At what strain along [0001] under uniaxial stress does the volume per atom of NbN (WC type) come to 10.787 Å³, within 0.007 Å³? This is settled by calculations with r2SCAN in the unnamed plane-wave code. Calculations are available only at -1, -0.5, 0, +0.5 and +1 %.

At 0 %, the first run yields 10.861 Å³.

The result is too high, and because stretching a crystal usually gives it more volume, the search moves to -1 %, where the value is 10.789 Å³. The result meets the target of 10.787 Å³ within the tolerance, so the search stops here.